# Which share of B replaced by C gives LuYIr6B4 (P6/mmm) the required volume per atom

The task is to find the share of B replaced by C at which the volume per atom of LuYIr6B4 (P6/mmm) reaches 13.39 Å³, within 0.02 Å³. PBE calculations in GPAW 26.7.0 provide the answer. We can run calculations only at 0, 25, 50, 75 and 100 %.

The first run, at 100 %, gives 13.07 Å³.

The search opens at the extreme end of the range, and the result there is too low. That leaves settings on one side only. We run 75 % next and obtain 13.19 Å³.

A straight line through the last two runs reaches the target at about 33 %. The nearest available setting is 25 %, which gives 13.38 Å³.

This lies within the tolerance around the target of 13.39 Å³, so the search stops after three runs.